**Finding a target minimum direct gap among crystals of space group R-3m that contain selenium**

This memo tracks a search through 11 crystals of space group R-3m that contain selenium for a minimum direct gap of 1.875 eV, within 0.050 eV. Each candidate is run separately with r2SCAN in the unnamed code. We already have the formation energy of every candidate from earlier calculations. The table sums it up.

```
candidate   formation energy (eV/atom)
Mg4CdTe4Se                       -0.93
LiAsSe2                          -0.57
SnPb6Se7                         -0.64
GaCuSe2                          -0.30
MgZnSe2                          -0.98
KInSe2                           -1.06
Sn2SeS3                          -0.49
HgPb3Se4                         -0.53
CdPbSe2                          -0.66
MgCd3Se4                         -0.85
BaHgSe2                          -1.26
```

Among crystals of space group R-3m that contain selenium, those with a higher formation energy mostly have a smaller minimum direct gap, judging by earlier results. That shapes which candidate we try. We start with MgCd3Se4. Its minimum direct gap is 0.619 eV. Below target, so on to BaHgSe2, where the formation energy is lower (-1.26 eV/atom). It gives 2.724 eV. A straight line through the last two results puts the target at a formation energy of about -1.09 eV/atom. Of the crystals left, KInSe2 comes nearest, at -1.06 eV/atom, and it gives 1.854 eV. So this is the one, and the search ends here.